Search over biaxial strain in the (0001) plane for the wanted volume per atom of In4Sb2AsP (P3m1)

We want the biaxial strain in the (0001) plane at which the volume per atom of In4Sb2AsP (P3m1) comes to 30.531 Å³, give or take 0.050 Å³, and we are finding it with r2SCAN in GPAW. Only -2.25, -1.5, -0.75 and 0 % are open to us as settings for the runs.

The first run, at −1.5 %, gives 30.180 Å³. Our current value is too low, and stretching a crystal usually gives it more volume. That tells us which side to search, so the next setting was 0 %, giving 30.858 Å³.

From the last two points, a straight line hits the target at roughly −0.72 %. The closest setting on offer is −0.75 %, with a result of 30.517 Å³. We are now within the tolerance of the target, so no further runs are needed. In total the search took three runs.